This search looks for the strain along [0001] under uniaxial stress that brings the volume per atom of SrCa2P2O8 (R-3m) to 11.89 Å³. A deviation of up to 0.01 Å³ is accepted. All runs use PBEsol in Quantum ESPRESSO. Only the settings 0, +1.2, +2.4 and +3.6 % were available for the runs.

At +2.4 %, the calculation yields 11.81 Å³. The result so far is too low. It is known that stretching a crystal usually gives it more volume. The next run therefore uses +3.6 %. It gives 11.89 Å³. This value meets the target of 11.89 Å³ within the tolerance. The search is complete.